The Fermi velocity of Rh (fcc) should come to 6.563 ×10⁵ m/s, within 0.020 ×10⁵ m/s. The question is which pressure achieves this. Runs with LDA in Quantum ESPRESSO are used to find out. Only 0, 3, 6 and 12 GPa can be used. Other settings are not available for runs.

First run: at 0 GPa, the value is 6.406 ×10⁵ m/s. No setting lies past the one used first. That first value was too low. The search can therefore move in one direction only. It moves to 3 GPa, which gives 6.490 ×10⁵ m/s. A linear estimate from the last two runs points to about 5.6 GPa. The closest setting that can be used is 6 GPa. The result there is 6.570 ×10⁵ m/s. The target is met. The search ends here, after three runs.

All runs are collected below. The order is the order of calculation.

| pressure (GPa) | mean Fermi velocity (×10⁵ m/s) |
|---|---|
| 0 | 6.406 |
| 3 | 6.490 |
| 6 | 6.570 |